This search covers 10 crystals of space group Fm-3m. The target is a band gap of 1.99 eV, within 0.30 eV, calculated with HSE06@PBE in GPAW for one candidate at a time. The structures used were those relaxed previously with r2SCAN, a separate method. Each candidate's mean atomic mass is known beforehand and given in the table.

| candidate | mean atomic mass (u) |
|---|---|
| Cs2ZrF6 | 52.3 |
| NaPF6 | 21.0 |
| Rb2PtI6 | 125.3 |
| Ba2LaSbO6 | 63.1 |
| BaSrHf2O6 | 67.8 |
| K2AgSbF6 | 42.2 |
| Rb2PbCl6 | 65.6 |
| Li3Bi | 57.4 |
| Cs2AgSbBr6 | 97.5 |
| Tl3SbBr6 | 121.4 |

Within crystals of space group Fm-3m, earlier data show that crystals with a higher mean atomic mass mostly have a smaller band gap. This is used to direct the search.

1. The first candidate is BaSrHf2O6, whose band gap comes out as 5.44 eV.
2. This is too high, so a crystal with a higher mean atomic mass is taken next: Tl3SbBr6, whose mean atomic mass is 121.4 u. It gives 1.29 eV.
3. This is too low, so a crystal with a lower mean atomic mass is taken next: Cs2AgSbBr6, whose mean atomic mass is 97.5 u. It gives 1.60 eV.

The search ends here without a match. On the results so far and the rule guiding the search, the sought crystal should have a mean atomic mass between 67.8 u and 97.5 u, but none of the untried candidates falls in that range. The nearest result was that of Cs2AgSbBr6, at 1.60 eV.